Calculations with PBEsol in VASP are used to find which of 15 crystals that contain caesium reaches a volume per atom of 31.8 Å³, within 1.0 Å³. We go through the candidates one by one. The mean atomic mass is already known for every candidate. It is listed below.

| candidate | mean atomic mass (u) |
|---|---|
| CsICl2 (R-3m) | 82.7 |
| Cs5Rb6NaO12 (Pmm2) | 58.0 |
| CsFeMo2O8 (P-3m1) | 42.4 |
| CsSbP2O8 (P-3) | 37.1 |
| Cs7KF8 (Fm-3m) | 70.1 |
| Cs3AgS (P6_3/mmc) | 107.7 |
| Cs4HF3 (Pm-3m) | 73.7 |
| Cs4WSnCl12 (P4/mmm) | 70.0 |
| CsRbTeSe4 (Cm) | 94.6 |
| CsRbBa2Cl6 (P4/mmm) | 70.6 |
| CsK3H4 (Pm-3m) | 31.8 |
| CsInBrCl (P4mm) | 90.8 |
| CsSrH3 (cubic perovskite) | 44.7 |
| CsHfF3 (cubic perovskite) | 73.7 |
| CsYNi4As4 (C2/m) | 75.6 |

We can make use of earlier results for crystals that contain caesium. In those, the mean atomic mass and the volume per atom mostly rise together, so a higher mean atomic mass points to a larger volume per atom.

First in line is CsHfF3. The calculated volume per atom is 16.8 Å³. We are below the target, so the next crystal should have a higher mean atomic mass. Cs3AgS fits, with 107.7 u, and gives 51.6 Å³. From the last two points, a straight line gives a mean atomic mass of about 88.4 u for the target. We pick CsInBrCl, whose mean atomic mass of 90.8 u is nearest, and obtain 31.7 Å³. That is close enough to 31.8 Å³, and the search ends with this crystal.